We searched for the pressure at which SiSn (wurtzite) had a c-axis lattice thermal conductivity at 300 K of 52.2 W/(m K), allowing a deviation of 0.7 W/(m K). All runs used PET-MAD-S 1.6+D3(BJ) in UPET. We restricted ourselves to 0, 1, 2 and 4 GPa, because no calculations could be carried out at any other setting.

At 0 GPa, the first calculation gave 59.2 W/(m K). We had started at one end of the range, and the result there was already too high. Because no setting lay further out on that side, the search could only continue in the other direction. The next run used 1 GPa and returned 54.3 W/(m K). The last step went the right way but not far enough. We moved further, to 2 GPa, and got 52.0 W/(m K). That was close enough, and the search ended here.